Screening films that contain niobium by density of states near the Fermi level

We calculate the density of states near the Fermi level of 9 films that contain niobium one after the other with PBEsol in VASP, until a value lies within 0.020 states/eV per atom of 0.662 states/eV per atom.

For each candidate, the mean nearest-neighbour distance is known from earlier calculations:

| candidate | crystal structure | film | mean nearest-neighbour distance (Å) |
|---|---|---|---|
| NbO2(100) | C2/m | 6.1 Å | 1.91 |
| NbW2Mo2(010) | Fmmm | 6.7 Å | 2.69 |
| Ta2NbN3(11-20) | – | 9 Å, Nb at the surface | 2.15 |
| NbVN2(11-20) | P3m1 | 7.7 Å | 1.89 |
| Nb2CN(10-10) | R-3m | 4.5 Å | 2.03 |
| TaNbN(100) | P4/nmm | 7.8 Å | 2.12 |
| Nb2AsP(100) | Imm2 | 6.7 Å | 2.47 |
| NbAlRu2(110) | P4/mmm | 4.4 Å | 2.56 |
| Ti3Nb3Se2O10(100) | – | 10 Å, Se at the surface | 2.02 |

Within films that contain niobium, earlier results link a larger mean nearest-neighbour distance to a higher density of states near the Fermi level in most cases. Candidates are chosen with this in mind.

The first candidate is NbO2(100), with a density of states near the Fermi level of 0.530 states/eV per atom. That is too low, so a crystal with a larger mean nearest-neighbour distance comes next: TaNbN(100), with a mean nearest-neighbour distance of 2.12 Å. It gives 0.752 states/eV per atom. From a straight line through the last two points, the target lies at a mean nearest-neighbour distance of about 2.03 Å, so Nb2CN(10-10), the nearest remaining candidate at 2.03 Å, is next and gives 0.643 states/eV per atom. This crystal meets the target of 0.662 states/eV per atom, and the search stops here.